Goal: among 11 silicon-doped crystals that contain nitrogen, find one whose change in volume per atom is 5.107 % within 0.200 %. Calculations use PBEsol in Quantum ESPRESSO 7.5, one crystal at a time. The table lists the distance to the site's neighbours of each candidate from earlier calculations.

| candidate | crystal structure | defect | mean distance to neighbours (Å) |
|---|---|---|---|
| AlN | rock salt | Si-doped, cell of 54 atoms | 2.009 |
| Y2Sc3N5 | Immm | Si-doped, cell of 30 atoms | 2.531 |
| ScAl2GaN4 | P3m1 | Si-doped, cell of 32 atoms | 1.799 |
| Sc2AlInN4 | I4/mmm | Si-doped, cell of 32 atoms | 2.422 |
| Sc2Al2InN5 | C2/m | Si-doped, cell of 30 atoms | 2.442 |
| Al3Ga2In3N8 | P3m1 | Si-doped, cell of 48 atoms | 1.799 |
| ScGaInN3 | P3m1 | Si-doped, cell of 24 atoms | 2.028 |
| Sc4AlN5 | R-3m | Si-doped, cell of 40 atoms | 2.413 |
| BN | wurtzite | Si-doped, −0.75% biaxial strain in the (0001) plane, cell of 36 atoms | 1.819 |
| Al2Ga4P3N3 | P3m1 | Si-doped, cell of 36 atoms | 1.762 |
| GaIn3N4 | Pm | Si-doped, cell of 32 atoms | 1.805 |

In silicon-doped crystals that contain nitrogen, a larger change in volume per atom mostly goes with a larger distance to the site's neighbours, according to earlier results. This guides the search.

1. The search begins with Si-doped ScAl2GaN4. The result is -0.387 %.
2. Too low. Next is Si-doped Sc2Al2InN5, whose distance to the site's neighbours is larger, at 2.442 Å. The result is 6.160 %.
3. A straight line through the last two results puts the target at a distance to the site's neighbours of about 2.339 Å. Of the remaining crystals, Si-doped Sc4AlN5 comes nearest (2.413 Å). It gives 3.221 %.
4. The value is below the target. We move to a larger distance to the site's neighbours and try Si-doped Sc2AlInN4 (2.422 Å), which gives 5.171 %.

This crystal fits, and the search is done after four runs.